For NaF (rock salt), the pressure is varied until the effective hole mass lies within 0.007 mₑ of 2.236 mₑ. The effective hole mass at each setting is calculated with PBEsol in VASP. Runs are available only at 0, 1.5, 3 and 4.5 GPa.

At 0 GPa, the starting point, the result is 2.335 mₑ.

A run at one limit of the range gave a value that is too high. The search can only move inward from there. Next comes 3 GPa, with a result of 2.238 mₑ.

The value falls inside the tolerance, and the search ends here.